GaP (zinc blende): the strain along [001] under uniaxial stress that gives a minimum direct gap of 1.81 eV within 0.02 eV is sought. Each run uses LDA in SIESTA. Only 0, +1.5, +3 and +4.5 % are open for calculation.

At +1.5 % the result is 1.92 eV. Result too high, direction unknown. At 0 %: 2.02 eV.

The last two runs put the target at about +3.1 % on a straight line. The closest setting, +3 %, gives 1.81 eV. The target is met within tolerance after three runs. No further runs.